**Search for the biaxial strain in the (100) plane at which AlGaInSb3 (Imm2) reaches a target in-plane stress**

Sought: the biaxial strain in the (100) plane at which AlGaInSb3 (Imm2) has an in-plane stress of 0.8 GPa, within 0.2 GPa. Calculated with PBE in VASP. No settings other than -2, -1, +1 and +2 % are available for runs.

Starting at +2 % gives 1.7 GPa. The value so far is too high. Since more stretching needs more tensile stress, the next run uses +1 %, which gives 0.8 GPa. The result is within the tolerance, and the search stops.